We look for the biaxial strain in the (001) plane at which NbMnAlCo (F-43m) has a volume per atom of 12.609 Å³. A difference of 0.010 Å³ is allowed. The runs use PBEsol in GPAW. We can only run the calculation at -1.5, -1, -0.5 and 0 %. No other settings are available.

At 0 %, the first run gives 12.758 Å³. The last run gives a value that is too high. The next setting follows from the fact that stretching a crystal usually gives it more volume. It is −0.5 %, and it gives 12.679 Å³. Fit a straight line to the last two points. It predicts the target at about −0.94 %. So we try −1 %, which gives 12.604 Å³. The result lies within the tolerance of the target value. We stop.

The following table collects the runs described above. The first run made is at the top.

```
strain (%)	volume per atom (Å³)
0	12.758
-0.5	12.679
-1	12.604
```